Among 9 crystals that contain indium, one with a minimum direct gap of 1.0 eV (tolerance 0.1 eV) is wanted. Candidates are calculated singly with HISS in the unnamed code. The geometries used here were relaxed with HSE06 in a separate step. The mean atomic mass of each candidate is already known:

| candidate | mean atomic mass (u) |
|---|---|
| ZnInAsSe (R3m) | 84 |
| Ba2Al3InO8 (P3) | 43 |
| Ga2In2Te5S (Cm) | 104 |
| Ba2GaIn3O8 (P3) | 58 |
| InAg2BS4 (I-4) | 59 |
| In2GeTe (I-42d) | 107 |
| InHgPSe (R3m) | 106 |
| In2O3 (R-3c) | 56 |
| In4AsP3 (P3m1) | 78 |

In earlier results for crystals that contain indium, the minimum direct gap is mostly smaller where the mean atomic mass is higher. The search relies on this within these crystals.

First, In4AsP3 is calculated, giving a minimum direct gap of 1.4 eV. Above the target, so the search turns to a higher mean atomic mass. ZnInAsSe, at 84 u, yields 1.3 eV. A straight line through the two latest results suggests a mean atomic mass of about 102 u. The next run is for Ga2In2Te5S, at 104 u, and gives 1.0 eV. This crystal meets the target of 1.0 eV within tolerance, so the search stops.